Problem: find the pressure for which the calculated lattice parameter c of CoNi2RuSi8 (R-3m) lies within 0.030 Å of 37.818 Å. Method: r2SCAN, in VASP 6.6.1. Only the following settings are available for runs: 0, 3, 6, 9 and 12 GPa.

Starting at 0 GPa, we find 38.003 Å. Our current result is too high. We know that pressure usually shortens the lattice parameters, and this tells us to move to 3 GPa. There the value is 37.825 Å. Since this is within the tolerance, the search is finished after two runs.